## Screening crystals of space group P3m1 for a set minimum direct gap

The task is to find, among 14 crystals of space group P3m1, a crystal with a minimum direct gap of 1.319 eV give or take 0.200 eV. We work through the candidates one by one, using HSEsol in VASP 6.6.1. The atomic positions and cell shapes were relaxed in advance, using r2SCAN.

The following table gives the known mean atomic mass for every candidate.

```json
[
  {"candidate": "Zn4Hg2SeS5", "mean atomic mass (u)": 75.16},
  {"candidate": "B3SbAs2", "mean atomic mass (u)": 50.67},
  {"candidate": "Al5BN6", "mean atomic mass (u)": 19.15},
  {"candidate": "Al2GaB3As6", "mean atomic mass (u)": 50.47},
  {"candidate": "Zn6Te2Se3S", "mean atomic mass (u)": 76.37},
  {"candidate": "LaZnAuSb2", "mean atomic mass (u)": 128.96},
  {"candidate": "AlGa3In2Sb6", "mean atomic mass (u)": 99.70},
  {"candidate": "Mg6Te2Se3S", "mean atomic mass (u)": 55.83},
  {"candidate": "ZrSi2C3", "mean atomic mass (u)": 30.57},
  {"candidate": "Si5Sn", "mean atomic mass (u)": 43.19},
  {"candidate": "Al2GaB3N6", "mean atomic mass (u)": 20.01},
  {"candidate": "Mg4TiSiO8", "mean atomic mass (u)": 21.51},
  {"candidate": "Cd4Hg2SeS5", "mean atomic mass (u)": 90.84},
  {"candidate": "TiSi2C3", "mean atomic mass (u)": 23.34}
]
```

Earlier results show that, for crystals of space group P3m1, the minimum direct gap is mostly smaller where the mean atomic mass is higher. This is the rule we use to pick candidates. Starting with Si5Sn, we find a minimum direct gap of 1.028 eV. The value lies below the target, so we turn to TiSi2C3, whose mean atomic mass of 23.34 u is lower. It comes out at 1.314 eV. That makes this crystal the one we wanted, and the search is done.